**The volume per atom of AsTe (rock salt) as a function of the strain along [111] under uniaxial stress**

Calculations with Quantum ESPRESSO 7.5, using PBEsol, are employed to determine the strain along [111] under uniaxial stress at which the volume per atom of AsTe (rock salt) equals 25.027 Å³ to within 0.004 Å³. Calculations are, however, available only at 0, +0.8, +1.6 and +2.4 %, so the answer must be drawn from these settings alone.

A first calculation at +2.4 % produces 25.058 Å³. It is known that stretching a crystal usually gives it more volume. As the result obtained so far is too high, the search moves accordingly to +1.6 %, where the value is 25.025 Å³. This agrees with the target of 25.027 Å³ to within the tolerance, and the search ends after two runs.